## Which of the crystals that contain silicon has the wanted band gap

Which of 12 crystals that contain silicon has a band gap of 2.54 eV, within 0.20 eV? We calculate the band gap for one candidate at a time with revPBE in Quantum ESPRESSO. These calculations start from structures relaxed with PBEsol. The mean atomic mass needs no new calculation. Its values for all candidates are:

```
candidate      structure  mean atomic mass (u)
Si3SnO8             P3m1                 27.58
SiGeCO6               P2                 23.19
Co3NiSi8           Pm-3m                 38.35
Pd2SiGe           P2_1/m                 78.39
Si21GeSn2             Cm                 37.49
Hf2SiGeO8          I-4m2                 48.81
SiSn           NiAs type                 73.40
TiSi2O6               C2                 22.23
CoSi               P2_13                 43.51
Hf2SiPbO8          I-4m2                 60.02
Be2Fe2CoNiSi2      P-4m2                 37.94
Si3GeSn2C4           R3m                 44.23
```

For crystals that contain silicon, earlier results link a higher mean atomic mass to a smaller band gap in most cases. The choice of candidates follows this rule.

The search begins with Si3GeSn2C4, which gives 0.00 eV. Since the value is below the target, the next choice is SiGeCO6, whose mean atomic mass is lower at 23.19 u. The result is 4.62 eV. A straight line through the last two results puts the target at a mean atomic mass of about 32.66 u. Of those left, Si21GeSn2 comes nearest (37.49 u), and it gives 0.31 eV. The last two results, joined by a straight line, point to a mean atomic mass near 30.09 u. Running Si3SnO8, whose mean atomic mass of 27.58 u is the nearest among those left, gives 3.34 eV. The earlier results narrow the wanted mean atomic mass to the range from 27.58 u to 37.49 u. None of the candidates not yet computed lies inside it, so the search stops here. The result closest to 2.54 eV was that of Si3SnO8, 3.34 eV.